# Search among crystals of four elements for a target transverse speed of sound

This report covers a search among 13 crystals of four elements for a transverse speed of sound of 2.38 km/s within 0.08 km/s. Each candidate is calculated separately with SevenNet-l3i5 in SevenNet.

Values of mean atomic mass, available for all candidates, are given in the following table.

| candidate | structure | mean atomic mass (u) |
|---|---|---|
| Mg2ZnCdO4 | R3m | 36.3 |
| Zr3Hf3AlGe | R-3 | 113.6 |
| FeCoNi3Pd3 | P-4m2 | 76.3 |
| TaNbAg2O6 | R-3 | 58.6 |
| Cu2HgSnTe4 | Aem2 | 119.6 |
| NbRuPb2O6 | P4/mmm | 70.4 |
| Ba2SrHf3O9 | P4/mmm | 69.4 |
| Hf2SiGeO8 | C2/m | 48.8 |
| ScTiBi2O6 | R3 | 60.7 |
| Sr2Sc2As2C | P-6m2 | 61.0 |
| VCo2PtSi2 | P2_1/m | 70.0 |
| AlGaIn2S6 | P-6m2 | 51.9 |
| CsRbSnCl6 | F-43m | 61.1 |

The choice of candidates follows a trend seen earlier for crystals of four elements. Where the mean atomic mass is higher, the transverse speed of sound is mostly lower.

Starting with Mg2ZnCdO4, the calculated transverse speed of sound is 3.43 km/s.

Since the result is above target, Ba2SrHf3O9 is chosen for its higher mean atomic mass of 69.4 u. It gives 3.51 km/s.

Ba2SrHf3O9 deviates from the expected trend: its value moved away from the target. Mean atomic mass alone does not determine the outcome. Continuing. Since the result is above target, Zr3Hf3AlGe is chosen for its higher mean atomic mass of 113.6 u. It gives 2.01 km/s.

This is too low, so a crystal with a lower mean atomic mass is next: FeCoNi3Pd3, with 76.3 u. It gives 2.41 km/s.

This is the crystal that was looked for, and the search ends.